The aim is to find, among 10 crystals of space group Pmn2_1, a crystal whose formation energy is -0.4929 eV/atom to within 0.0200 eV/atom. The formation energy was computed with PBE+D3(BJ) in VASP 6.6.1, one candidate at a time. The following table lists the mean nearest-neighbour distance of each candidate, taken from earlier calculations.

| candidate | mean nearest-neighbour distance (Å) |
|---|---|
| AlHO2 | 1.36 |
| VMoTeS3 | 2.41 |
| Sb4Se5S | 2.66 |
| TaIrTe4 | 2.70 |
| ZrMoTe4 | 2.77 |
| TiMoTe4 | 2.73 |
| NbBiTe4 | 2.83 |
| HfMoTe4 | 2.77 |
| Sb2TeSI2 | 2.82 |
| WMoTeSe3 | 2.56 |

In earlier results for crystals of space group Pmn2_1, the mean nearest-neighbour distance and the formation energy mostly rise together, so that a larger mean nearest-neighbour distance goes with a higher formation energy. We use this to pick candidates.

The first candidate is AlHO2, whose formation energy comes out as -2.3582 eV/atom. Since the result is too low, we moved to a larger mean nearest-neighbour distance and calculated TaIrTe4 (2.70 Å), obtaining -0.3403 eV/atom. Fitting a straight line to the last two results gives a mean nearest-neighbour distance of about 2.60 Å for the target. The next candidate is WMoTeSe3 (2.56 Å), the nearest one remaining, which gives -0.4969 eV/atom. The search is complete: this is the crystal being looked for.